Using VASP 6.6.1 with PBEsol, we search for the share of S replaced by Te at which CdS (wurtzite) has a bulk modulus of 46.6 GPa, to within 0.8 GPa. Runs can be done at 0, 25, 50, 75 and 100 %, but not at any setting in between or beyond.

The search begins at 75 %, with a result of 44.6 GPa. That is too low, and one run does not show which way to go, so a second run is made at 100 %. It gives 41.4 GPa. A straight line through the last two runs reaches the target at about 59 %. The nearest available setting is 50 %, which gives 48.7 GPa. No setting hits the target. The target of 46.6 GPa lies between the results for 50 % and 75 %, which are neighbouring settings, but neither is close enough. The nearest is 75 % with 44.6 GPa. A straight line between the two results reaches the target at about 63 %.